# Selection among crystals that contain tungsten by shear modulus

A crystal is sought among 12 crystals that contain tungsten whose shear modulus lies within 6.0 GPa of 205.0 GPa. The candidates are calculated in turn with PET-OMat-S, run in UPET 0.3.1.

The volume per atom of each candidate is known from earlier calculations and is listed below.

| candidate | structure | volume per atom (Å³) |
|---|---|---|
| NbW3Si7Ge | Cm | 14.17 |
| WMo6 | C2/m | 15.84 |
| Ta3W2MoN6 | P3 | 11.22 |
| ZrWMo2N4 | P-3m1 | 10.61 |
| WN2 | P-6m2 | 9.71 |
| WGeC2 | P3m1 | 12.79 |
| WMo3 | Cmme | 15.89 |
| TiNbW2Si4 | Pmm2 | 15.31 |
| TiCo6W | P4/mmm | 11.48 |
| Zr2Nb2WC5 | R-3m | 11.83 |
| Ru12WMo3 | Pmm2 | 14.26 |
| ZrWSe8 | P422 | 23.05 |

For crystals that contain tungsten, earlier results suggest that a larger volume per atom usually comes with a lower shear modulus, so the choice follows that trend.

The first candidate is Ru12WMo3. Its shear modulus comes out as 108.6 GPa. Since the value falls short of the target, we turn to a crystal with a smaller volume per atom, WN2 (9.71 Å³). Its result is 214.8 GPa. The last two points, taken on a straight line, give about 10.13 Å³ as the volume per atom for the target. The nearest remaining crystal is ZrWMo2N4, at 10.61 Å³, and it yields 203.1 GPa. With a result this close to 205.0 GPa, this crystal is the one looked for, and the search is complete.